The question is which biaxial strain in the (001) plane gives SrAg2Si2 (I4/mmm) a volume per atom of 19.085 Å³, with a tolerance of 0.040 Å³. PBEsol calculations in the unnamed plane-wave code settle it. The choice is limited to -2, -1, 0, +1 and +2 %, since calculations are possible at these settings and at no others.

The first run, at -1 %, gives 19.315 Å³. It is known that stretching a crystal usually gives it more volume. Because the current value is too high, the next run used -2 % and obtained 19.086 Å³. That result is within the tolerance, and the search stops after two runs.